Among 10 crystals of three elements, we want one whose maximum zone-centre phonon frequency without LO shift is 458.9 cm⁻¹, within 20.0 cm⁻¹. The maximum zone-centre phonon frequency without LO shift comes from PET-MAD-S 1.6 calculations in UPET 0.3.1, one crystal at a time. Earlier calculations give the mean nearest-neighbour distance of each candidate. The table lists them.

```
candidate        mean nearest-neighbour distance (Å)
Hg4TeS3 (P3m1)                                  2.60
B5P2N3 (R3m)                                    1.65
NbNF (Cmmm)                                     2.05
Al4Sb3As (Amm2)                                 2.58
NaGaS2 (I-42d)                                  2.40
PdIrGe (P4/nmm)                                 2.40
CdSn3S4 (R-3m)                                  2.85
HfTaAl4 (F-43m)                                 2.72
Ga4P3F3 (C2)                                    2.06
Sr2CdPt (R3m)                                   3.00
```

We use a trend from earlier results. In crystals of three elements, a larger mean nearest-neighbour distance usually comes with a lower maximum zone-centre phonon frequency without LO shift.

1. Candidate 1 is Hg4TeS3. We get a maximum zone-centre phonon frequency without LO shift of 270.9 cm⁻¹.
2. This falls short. We try NaGaS2, with a smaller mean nearest-neighbour distance of 2.40 Å. It gives 371.4 cm⁻¹.
3. The value is below the target. So the next crystal should have a smaller mean nearest-neighbour distance. Ga4P3F3 has 2.06 Å, and it gives 453.6 cm⁻¹.

The search ends here, after three runs. This is the crystal we looked for.